# Screening crystals of three elements for a given band gap

Among 9 crystals of three elements, the search looks for a band gap of 2.026 eV, allowing 0.080 eV. Each candidate is calculated separately with PBE0@PBE in GPAW. Before these calculations, all structures had been relaxed with PBEsol.

The mean atomic mass of every candidate is already known and is listed below.

```
candidate        mean atomic mass (u)
LiBeSb (P4/nmm)                 45.90
ZnSO4 (F-43m)                   26.91
CdSnO3 (C2/m)                   55.82
NaInS2 (Pna2_1)                 50.48
LiBiSe2 (R-3m)                  93.47
Zn3CdSe4 (Cm)                   78.05
GeSnO4 (I4_1md)                 42.56
Cd2TeS (P-4m2)                  96.12
AlBiO4 (I-4)                    49.99
```

The choice of the next candidate follows a trend from earlier results for crystals of three elements: where the mean atomic mass is higher, the band gap is mostly smaller.

1. Run 1: Zn3CdSe4, with a band gap of 2.753 eV.
2. Since the value is above the target, the search moves to a higher mean atomic mass. LiBiSe2, at 93.47 u, yields 1.975 eV.

With this result inside the tolerance, the crystal is identified and the search is complete after two runs.